Which of 12 crystals of space group P-43m that contain sulfur has a Grüneisen parameter of 0.743, within 0.020? We calculate the Grüneisen parameter for one candidate at a time, with PBEsol in VASP.

The table shows the formation energy for each candidate. These values come from earlier calculations.

```
candidate	formation energy (eV/atom)
CdHg3S4	-0.283
Zn4TeS3	-0.660
Zn3HgS4	-0.638
Cd3HgS4	-0.506
Mg3ZnS4	-1.252
Zn4Se3S	-0.696
Zn3CdS4	-0.751
Hg4TeS3	-0.144
ZnCd3S4	-0.658
Be3HgS4	-0.769
Cd4SeS3	-0.600
Zn4SeS3	-0.770
```

Earlier results for crystals of space group P-43m that contain sulfur show a pattern. Those with a higher formation energy mostly have a smaller Grüneisen parameter. We use this to choose the next candidate.

The first candidate is Zn4Se3S. Its Grüneisen parameter comes out as 0.802.

Too high. We need a higher formation energy, so we take Zn3HgS4 (-0.638 eV/atom). It gives 0.752.

This crystal meets the target of 0.743. The search ends after two runs.